## Selecting from crystals that contain cadmium by shear modulus

We look among 12 crystals that contain cadmium for one with a shear modulus of 24.37 GPa, within 1.00 GPa. The shear modulus is calculated for one candidate at a time, with MACE-MPA-0 in MACE 0.3.16. Known values of mean nearest-neighbour distance from earlier calculations:

| candidate | mean nearest-neighbour distance (Å) |
|---|---|
| Mn5CdS (P4/mmm) | 2.421 |
| Mg6CdS7 (R-3m) | 2.616 |
| GaCd2AgSe2S2 (Fmm2) | 2.461 |
| Ti12TlCd2Sn (P-6m2) | 2.903 |
| ZnCdC2O6 (R32) | 1.485 |
| Mg2Zn3CdO6 (Pmmm) | 2.141 |
| CdCu2GeTe4 (P1) | 2.626 |
| In2CdGeP4 (I-42m) | 2.447 |
| ZnCdHgSe3 (P3m1) | 2.594 |
| MgZn4CdO6 (Cm) | 2.012 |
| Mg2CdAsP (Pmm2) | 2.676 |
| CdHg2Te3 (P3m1) | 2.879 |

The choice follows a trend from earlier results for crystals that contain cadmium: where the mean nearest-neighbour distance is larger, the shear modulus is mostly lower. The search begins with ZnCdC2O6, which gives 38.56 GPa. Too high, so a crystal with a larger mean nearest-neighbour distance is tried: MgZn4CdO6, at 2.012 Å, which gives 34.80 GPa. This is too high, so a crystal with a larger mean nearest-neighbour distance is next: Mn5CdS, with 2.421 Å. It gives 37.60 GPa. Against expectation, Mn5CdS moved the result away from the target. Mean nearest-neighbour distance is only part of the picture. The search continues. Since the value is too high, we try Mg2CdAsP. Its mean nearest-neighbour distance of 2.676 Å is larger. The result is 25.05 GPa. This crystal is the one sought, and the search stops.